At what share of Ru replaced by Co does the volume per atom of AlRu (CsCl type) come to 13.08 Å³, within a tolerance of 0.10 Å³? Calculations with PBE in the unnamed plane-wave code are used to find out. For this question the available runs cover 0, 25, 50, 75 and 100 % only.

The search begins at 75 %, where the result is 12.16 Å³. The result is below what is sought. To learn which way the setting should change, a second calculation is done at 100 %, which gives 11.60 Å³. Taking a straight line through the previous two runs, the target falls at about 34 %, and the closest setting that can be used, 25 %, produces 13.15 Å³. The result lies within the allowed deviation from the target, so the search ends after three runs.